Among 10 crystals that contain titanium, you look for a density of 6.6 g/cm³, with a tolerance of 0.2 g/cm³. The calculations run one by one in GPAW 26.7.0 with PBEsol.

The table gives the mean atomic mass, already known, for every candidate.

```
candidate             mean atomic mass (u)
HfTiSi2O8 (I-4m2)                    34.21
TiCu (P4/nmm)                        55.71
HfTiTa4Nb4C10 (P2/m)                 72.09
TiCo6Si2Ge4 (P-6m2)                  57.55
ZrTiPb2O6 (Fm-3m)                    64.95
TiAgRu2 (P4/mmm)                     89.47
ZrTiSi4 (Amm2)                       41.91
YTiAl2O6 (P4/mmm)                    28.67
TiWSi4 (Amm2)                        57.34
TiCdSb2 (R3m)                       100.95
```

Past results for crystals that contain titanium guide the search. In these crystals a higher mean atomic mass mostly means a higher density. HfTiSi2O8 comes first, with a density of 5.5 g/cm³. Since the value falls short of the target, ZrTiSi4 comes next, with a higher mean atomic mass of 41.91 u. It gives 4.6 g/cm³. With ZrTiSi4, the value moves the wrong way. The mean atomic mass does not tell the whole story, so you keep searching. Since the value falls short of the target, ZrTiPb2O6 comes next, with a higher mean atomic mass of 64.95 u. It gives 8.3 g/cm³. The last two points suggest, on a straight line, a mean atomic mass of roughly 54.36 u. Among the remaining crystals TiCu is closest, at 55.71 u. Its result is 6.7 g/cm³. The value is close enough to 6.6 g/cm³, so this crystal is the answer.